Which of 13 crystals that contain phosphorus has a Debye temperature of 288 K within 10 K? To answer this, candidates were calculated one after another using PBEsol as implemented in the unnamed code.

The table below gives the volume per atom of each candidate, taken from earlier calculations.

| candidate | volume per atom (Å³) |
|---|---|
| AlGa2In3P6 (P31m) | 22.731 |
| CdSnAsP (I2_12_12_1) | 26.441 |
| Li5MoAsPN (Pmmm) | 12.734 |
| Al7Sb2As2P3 (R3m) | 23.437 |
| Ca3Ag3AsP2 (P-62m) | 19.617 |
| MgZnSiGeP4 (I-4) | 20.270 |
| MgPbAsP (I2_12_12_1) | 27.530 |
| Al2InAsP2 (Cm) | 22.730 |
| CaCdSn2P4 (I-4) | 26.772 |
| Al2Ga2Sb2PN (P2) | 20.997 |
| Mo3As2P (P-62c) | 15.251 |
| In5AsP4 (I-4) | 25.914 |
| In3Sb2P (Imm2) | 31.258 |

Among crystals that contain phosphorus, a larger volume per atom has in earlier results mostly gone with a lower Debye temperature. The selection of candidates was guided accordingly.

1. For Al2InAsP2, taken first, the result is 378 K.
2. Since the result is too high, a candidate with a larger volume per atom was selected, namely CaCdSn2P4 (26.772 Å³), which gives 221 K.
3. A straight line through the last two results puts the target at a volume per atom of about 25.047 Å³. Of the remaining candidates, In5AsP4 comes closest (25.914 Å³), and it gives 281 K.

This is the crystal sought, identified after three runs.